At what biaxial strain in the (001) plane does the density of HfTiO4 (Pnc2) reach 7.14 g/cm³, to within 0.02 g/cm³? We answer this with calculations using PBEsol in SIESTA 5.4.2. In this exercise the calculations can be carried out only at the settings -2.4, -1.2, 0, +1.2 and +2.4 %, so the answer must be chosen from among these values.

Our first run is made at 0 %, and it gives 7.22 g/cm³. At this stage the value is too high. It is known that stretching a crystal usually lowers its density, and so the setting +2.4 % should bring the value closer to the target. The run gives 7.05 g/cm³.

A linear estimate from the last two points puts the target at roughly +1.1 %, so the next run is at +1.2 %, the nearest setting we can use. It yields 7.14 g/cm³. That is close enough to 7.14 g/cm³ to meet the tolerance, and the search is therefore finished.